The task is to find, among 15 crystals of space group F-43m, a crystal whose Young's modulus is 86.74 GPa to within 4.00 GPa. I run PBEsol calculations in SIESTA for one candidate after another. The following table lists the formation energy for every candidate, as known from earlier calculations.

```
candidate,formation energy (eV/atom)
KNaGeF6,-2.779
CsKPdF6,-2.266
Li2AlAg,-0.258
NaTlGeF6,-2.455
Zn4TeO7,-1.183
TlAgGeF6,-1.987
LiInPtSn,-0.446
KMg2Ga,0.135
Y4MgZnS8,-1.953
TiAlFeCo,-0.604
Li2AlRu,-0.120
RbKWCl6,-1.517
CaSO4,-2.130
AlNiCuAg,-0.141
LiTlGeF6,-2.439
```

Within crystals of space group F-43m, the earlier data show that a higher formation energy usually means a higher Young's modulus. This guides which crystal I look at next.

1. My first calculation is for TiAlFeCo, and it gives 349.22 GPa.
2. To bring the value down, I go to a crystal with a lower formation energy: NaTlGeF6 (-2.455 eV/atom). It gives 39.21 GPa.
3. A straight line through the last two results puts the target at a formation energy of about -2.171 eV/atom. Of the crystals left, CaSO4 comes nearest, with -2.130 eV/atom, and it gives 12.61 GPa.
4. With CaSO4 the value moved the wrong way, which shows that the formation energy is not the only thing that matters. The search goes on. Since the value is too low, I choose a crystal with a higher formation energy, namely Zn4TeO7 at -1.183 eV/atom. Its result is 86.09 GPa.

That matches the target of 86.74 GPa, and I stop after four runs.